# Share of N replaced by C needed to reach a target lattice parameter a for ScN (rock salt)

At which share of N replaced by C does the lattice parameter a of ScN (rock salt) reach 4.5116 Å, within 0.0020 Å? Calculations with PBE in Quantum ESPRESSO answer this. Runs are possible only at 0, 6.25, 12.5 and 25 %.

A first calculation at 25 % returns 4.5517 Å. Too high: that was the outcome of the first run, made at the end of the available range. With the search now confined to one side, 12.5 % is tried next and gives 4.5318 Å. Right direction, but short of the target. Going on to 6.25 % gives 4.5210 Å. By a linear estimate, the target lies at about 0.8 %. Running at the nearest setting, 0 %, yields 4.5103 Å. The target of 4.5116 Å is met within the tolerance, and the search is complete after four runs.

Below, the runs appear in the sequence in which they were carried out.

| share replaced (%) | a (Å) |
|---|---|
| 25 | 4.5517 |
| 12.5 | 4.5318 |
| 6.25 | 4.5210 |
| 0 | 4.5103 |